Question: which of 12 crystals that contain hafnium has a formation energy of -1.182 eV/atom, within 0.100 eV/atom? The formation energy is calculated with PBEsol in VASP, one candidate at a time. The table lists the volume per atom of each candidate. The values come from earlier calculations.

```
candidate   structure  volume per atom (Å³)
ZrHf2CN2           C2                11.800
RbHf2GaO6      P4/mmm                14.340
HfSnSe3S           P1                22.154
SrHfN2           R-3m                13.965
HfGeSn4N8          Pm                15.761
ScZrHf2          Pmm2                22.020
Sr3HfTiO7        I4mm                13.672
ZrHf2Cr2N5        R3m                10.306
HfTiO2           R-3m                10.455
ZrHfNbAlO8        I-4                10.431
Hf3P2S3         P-62m                18.679
HfTiPb2O6        Pmm2                13.313
```

Among crystals that contain hafnium, earlier results link the two properties. When the volume per atom is larger, the formation energy is mostly higher. The choice follows this.

The search begins with SrHfN2, whose formation energy is -1.551 eV/atom. The last result is too low. So a crystal with a larger volume per atom is next: RbHf2GaO6, with 14.340 Å³. It gives -2.726 eV/atom. RbHf2GaO6 breaks the rule of thumb. Its result lies further from the target. Other factors besides the volume per atom matter. The search continues. Since the result is too low, the next candidate has a larger volume per atom. This is Hf3P2S3, with 18.679 Å³. Its result: -1.204 eV/atom. The result is within the tolerance. The search ends with this crystal.